For NaLiNb2Se6 (R32), the pressure is varied until the volume per atom comes to 23.34 Å³, within 0.10 Å³. The calculations use PBE in GPAW. The available settings are 0, 1.5, 3 and 6 GPa, and runs at any other setting are not possible.

The first run, at 0 GPa, gives 23.65 Å³. Pressure lowers the volume per atom. With the value too high, 3 GPa is the next setting, and it yields 22.55 Å³. From the last two runs, a linear estimate gives roughly 0.8 GPa. The closest setting that can be used is 1.5 GPa. It yields 23.07 Å³. 0 GPa and 1.5 GPa are adjacent and their results straddle 23.34 Å³. Neither is close enough. 1.5 GPa gives the smaller deviation, with 23.07 Å³. On a straight line, 23.34 Å³ would be reached at about 0.8 GPa.

For reference, the runs described so far, in the order they were made:

```
pressure (GPa)  volume per atom (Å³)
0                              23.65
3                              22.55
1.5                            23.07
```